## Adjusting pressure to reach a set density in Sr2HfMnO6 (P4/mmm)

At which pressure would the density of Sr2HfMnO6 (P4/mmm) come to 7.278 g/cm³, within 0.030 g/cm³? This was determined by PBEsol calculations in VASP 6.6.1. Only the settings 0, 5, 10, 15 and 20 GPa were available for the runs.

At 0 GPa, the first run gave 6.758 g/cm³. The run left the value too low. As pressure raises the density, the setting was moved to 5 GPa, and the result was 6.942 g/cm³. A linear estimate from the last two runs put the target at about 14.1 GPa, so the next run was made at the nearest available setting, 15 GPa. It gave 7.267 g/cm³. This met the tolerance, and no further runs were needed. In total, three runs were made.